**Films with (11-20) faces: picking one by its surface energy**

We search 11 films with (11-20) faces for a surface energy of 1.17 J/m², within 0.08 J/m², calculating one candidate at a time with PBE in VASP 6.6.1. Earlier calculations tell us the mean nearest-neighbour distance of all the candidates. Let us write them down.

| candidate | crystal structure | film | mean nearest-neighbour distance (Å) |
|---|---|---|---|
| TaC(11-20) | WC type | 9.2 Å | 2.18 |
| Al3CoNiAg(11-20) | P3m1 | 6.3 Å | 2.51 |
| Zn2CdTe3(11-20) | P3m1 | 8.9 Å | 2.67 |
| Si4GePb(11-20) | P3m1 | 6.1 Å | 2.41 |
| KInS2(11-20) | R-3m | 3.9 Å | 2.69 |
| Al5Sb2P3(11-20) | R3m | 8.2 Å | 2.42 |
| Al2Ga3As5(11-20) | R3m | 8.1 Å | 2.47 |
| NiPdGe(11-20) | P3m1 | 6.1 Å | 2.39 |
| LiYNCl(11-20) | R3m | 3.5 Å | 2.13 |
| Be(11-20) | hcp | 13.6 Å | 2.18 |
| ScCuTe2(11-20) | P3m1 | 6.3 Å | 2.66 |

Earlier results for films with (11-20) faces show that those with a larger mean nearest-neighbour distance mostly have a lower surface energy. We use that to pick which candidate to try. We try ScCuTe2(11-20) first and find 0.43 J/m². The result is below the target, so we go for a smaller mean nearest-neighbour distance. With Al2Ga3As5(11-20), at 2.47 Å, we get 0.61 J/m². Since we're below the target, we try NiPdGe(11-20), with its smaller mean nearest-neighbour distance of 2.39 Å. It gives 1.12 J/m². So this is the crystal we are looking for, and we stop after three runs.